This search looks for the biaxial strain in the (100) plane that gives TiTaCo6 (P4/mmm) a volume per atom of 12.06 Å³, with a tolerance of 0.02 Å³. All runs use MACE-MPA-0 in MACE 0.3.16. Runs are available only at 0, +1.5, +3 and +4.5 %.

At 0 %, the first result is 11.93 Å³. So far the value was too low. The next setting, +3 %, lies on the side indicated by the fact that stretching a crystal usually gives it more volume. Its result was 12.15 Å³. A straight line through the last two runs reaches the target at about +1.8 %. The nearest available setting, +1.5 %, gives 12.07 Å³. This meets the target of 12.06 Å³ within the tolerance, and the search stops after three runs.